### Data on GaAlN2 (P3m1): strain along [0001] under uniaxial stress and the resulting volume per atom

This section records a search for the strain along [0001] under uniaxial stress that brings the volume per atom of GaAlN2 (P3m1) to 11.043 Å³, with a tolerance of 0.010 Å³. All runs use PET-OMat-S in UPET. Calculations are available only at the following settings: -2.25, -1.5, -0.75 and 0 %.

The first run, at 0 %, gives 11.184 Å³. As the result to date is too high, and because stretching a crystal usually gives it more volume, the search moves to −0.75 %. This gives 11.127 Å³.

The step was in the right direction but fell short. A run further on, at −2.25 %, yields 11.025 Å³. Since the target falls between the values at −2.25 % and −0.75 %, −1.5 % is tried next. It gives 11.075 Å³. Here the search finishes with no setting inside the tolerance. The results for −2.25 % and −1.5 %, which sit next to each other among the available settings, bracket the target of 11.043 Å³. The nearest result is that of −2.25 %, 11.025 Å³, and a linear estimate puts the target at about −1.98 %.